To find which of 8 crystals that contain hafnium has a band gap of 6.31 eV, within 0.30 eV, we run DD-PBE0 calculations in the unnamed plane-wave code on one candidate at a time. All structures had first been relaxed with a separate method, r2SCAN. For guidance we use the mean atomic mass, which is known for all candidates:

| candidate | structure | mean atomic mass (u) |
|---|---|---|
| HfRhP | half-Heusler | 104 |
| Hf3SiO8 | Immm | 58 |
| Hf2SiGeO8 | I-4m2 | 49 |
| HfRhSb | half-Heusler | 134 |
| HfSiO4 | I4_1md | 45 |
| HfSiO4 | I4_1/amd | 45 |
| HfGeO4 | I4_1/amd | 53 |
| HfRhBi | half-Heusler | 163 |

Among crystals that contain hafnium, a higher mean atomic mass mostly goes with a smaller band gap, according to earlier results. This helps us choose.

Starting with Hf2SiGeO8, we get a band gap of 7.73 eV.

The result is above the target, so we move to a higher mean atomic mass. The crystal Hf3SiO8, at 58 u, gives 5.00 eV.

A straight line through the last two results puts the target at a mean atomic mass of about 54 u. Of the crystals left, HfGeO4 (53 u) comes nearest, and it gives 7.02 eV.

The search ends here without a match. From the results so far and the search rule, the crystal we want should have a mean atomic mass between 53 u and 58 u, but none of the untried candidates falls in that range. The closest result was that of HfGeO4, at 7.02 eV.